Target: a minimum direct gap of 3.836 eV for HfGeSn2O8 (Pmmm), within 0.020 eV, reached by adjusting the biaxial strain in the (100) plane. Each run is a PBE0@PBE calculation in GPAW. Relaxation of the structures was done earlier, with PBEsol, a different method. Runs can be performed at the following settings only: -1.6, -0.8, 0, +0.8 and +1.6 %.

At 0 %, the first result is 3.757 eV.

This lies below the target. For a second point, the run at +0.8 % gives 3.677 eV.

A straight line through the two latest results meets the target at about -0.79 %. The setting -0.8 % is taken as nearest and gives 3.836 eV.

The target is reached within the tolerance, and the search is stopped.